Which of 13 crystals of four elements reaches an effective hole mass of 0.454 mₑ, within 0.060 mₑ? Each candidate is calculated in turn with SCAN in VASP 6.6.1. All structures used here had previously been relaxed with r2SCAN. The table below lists the minimum direct gap of every candidate, taken from earlier calculations.

```
candidate    structure  minimum direct gap (eV)
CdPbTeS            R3m                     1.13
MgZn2CdO4          R3m                     0.72
HgSiH2O4        Pmc2_1                     1.06
LaHfNO2     I2_12_12_1                     3.10
AlGa2As2P         P3m1                     1.31
ZrHfGe2O6         Amm2                     3.35
ZrHfGe2O8           Pm                     4.56
Pb5TeSe2S2       I-4m2                     0.66
AlGa2SbAs2          Cm                     0.74
LaScB2Te6          R-3                     1.39
MgPb2TeSe2      I4/mmm                     1.32
GaIn4AsP4          R3m                     0.37
HfSiSn2O8         C2/m                     3.07
```

For crystals of four elements, earlier results show that a larger minimum direct gap mostly goes with a larger effective hole mass, and this guides the choice. The first candidate is HfSiSn2O8, with an effective hole mass of 1.693 mₑ. Since the result lies above the target, the next candidate should have a smaller minimum direct gap. The choice is AlGa2SbAs2 (0.74 eV), giving 0.119 mₑ. A linear estimate from the last two results places the target near a minimum direct gap of 1.24 eV. The closest remaining candidate is AlGa2As2P (1.31 eV), which gives 0.163 mₑ. The result is too low, which points to a larger minimum direct gap. The next candidate is therefore LaScB2Te6, with a minimum direct gap of 1.39 eV, and it gives 0.398 mₑ. This crystal matches the target, and the search ends here.